For 10 crystals of four elements, the effective electron mass is computed candidate by candidate with SCAN+rVV10 in VASP 6.6.1 until one reaches 0.854 mₑ within 0.030 mₑ. For each candidate, the band gap is available from earlier calculations and is given in the table below.

```
candidate           band gap (eV)
Mg2GeSnAs4 (I-4)              1.0
La2AlInO6 (R-3)               4.9
Cd2HgC3N6 (C2/m)              1.6
AlGaPN (Pmc2_1)               0.5
Al3CuP2Se2 (P-4m2)            1.2
Ag4WMoO8 (F-43m)              2.1
GaBiSeO6 (P312)               1.9
AlGaIn4N6 (P3m1)              0.5
SrCaSn2O6 (P4/mmm)            2.4
AlGaInP3 (P3m1)               1.5
```

Earlier results for crystals of four elements show that a larger band gap mostly accompanies a larger effective electron mass. This trend guides the choice of candidates.

For GaBiSeO6, the first candidate, the calculated effective electron mass is 0.753 mₑ. The result is too low. Next is a crystal with a larger band gap: SrCaSn2O6, with 2.4 eV. It gives 0.234 mₑ. Contrary to the rule, the result for SrCaSn2O6 is further from the target. Band gap therefore does not fully control the result. To raise the result, we choose a larger band gap. The candidate La2AlInO6 (4.9 eV) gives 0.865 mₑ. This crystal meets the criterion. The search ends after three runs.